At what thickness of a hydrogen-capped film with (11-20) faces does the electron affinity of Si3Ge (R3m) come to 3.0 eV, within 0.1 eV? Calculations with HSE06@PBE in GPAW answer this. The crystal structures had been relaxed beforehand with PBEsol. The available settings are limited to 3.9, 5.8, 7.8 and 9.7 Å.

The first run, at 3.9 Å, gives 2.6 eV.

The value from the first run, made at one end of the range of settings, is too low. The remaining candidates all lie on one side of it. Taking 7.8 Å next, we get 3.2 eV.

The target lies between the results at 3.9 Å and 7.8 Å, so we try 5.8 Å, which lies between them. It gives 3.0 eV.

This lies within the tolerance around the target of 3.0 eV, and the search stops after three runs.